I searched for the biaxial strain in the (110) plane at which the maximum atomic spin moment of Mn2Co2N (P4/mmm) comes to 1.73 μB, with a tolerance of 0.01 μB, running PBEsol in VASP. The only settings I can do runs at are -2, -1, 0, +1 and +2 %.

At −2 % the first calculation gives 1.70 μB. A run at one limit of the range gave a value that is too low. The search can only move inward from there. Next comes 0 %, with a result of 1.83 μB. The target lies between the results at −2 % and 0 %, so I tried −1 %, which is in between. It gives 1.72 μB. That meets the target within the tolerance, after three runs.